# Share of Cl replaced by Br required for a target mean nearest-neighbour distance in CsCdCl3 (cubic perovskite)

This search determines the share of Cl replaced by Br that gives CsCdCl3 (cubic perovskite) a mean nearest-neighbour distance of 2.997 Å within 0.010 Å. Each run is an LAK calculation in VASP. No runs can be made at settings other than 0, 33.3, 66.7, 83.3 and 100 %.

A first run at 33.3 % yields 2.905 Å. The value is too low. A single run gives no direction, so a second run follows at 66.7 %, giving 2.952 Å. The last two runs define a straight line that meets the target at about 99 %. Running at the nearest available setting, 100 %, gives 3.030 Å. The linear estimate from the last two runs is about 86 %. The closest setting that can be run is 83.3 %, and it gives 2.978 Å. The search ends without a setting inside the tolerance. Of the two neighbours 83.3 % and 100 %, which bracket 2.997 Å, the closer result comes from 83.3 %, with 2.978 Å. Interpolating linearly between them gives about 89 %.

Runs described in this section are collected below in the order they were carried out.

| share replaced (%) | mean nearest-neighbour distance (Å) |
|---|---|
| 33.3 | 2.905 |
| 66.7 | 2.952 |
| 100 | 3.030 |
| 83.3 | 2.978 |